Formation energy across crystals that contain oxygen: a screening study

This search covers 12 crystals that contain oxygen, and the aim is a formation energy of -1.750 eV/atom within 0.090 eV/atom. Candidates are calculated one by one with HSE06+D3(BJ) in the unnamed plane-wave code.

The table below lists the mean nearest-neighbour distance for each candidate, taken from earlier calculations.

```
candidate,structure,mean nearest-neighbour distance (Å)
CSO,R3m,1.29
SeCO,R3m,1.33
H3Se2C4NO,P-1,1.32
Te2H3C4NO,P-1,1.36
H3C4S2NO,P-1,1.29
AlGa2InO6,Cm,1.86
AlGaO3,Cmc2_1,1.82
H2C6S2I2O,P-1,1.42
GaInO3,Cmc2_1,1.90
SiGeO4,I4_1/a,1.66
Nb2SO3,Pm,2.09
PH2C8OF3,P-1,1.30
```

The choice draws on earlier results for crystals that contain oxygen: those with a larger mean nearest-neighbour distance mostly show a lower formation energy.

1. The search opens with Te2H3C4NO, which gives 0.058 eV/atom.
2. The value lies above the target, so the search turns to a larger mean nearest-neighbour distance and takes GaInO3, at 1.90 Å. This gives -1.777 eV/atom.

This crystal is the one the search was looking for, found after two runs.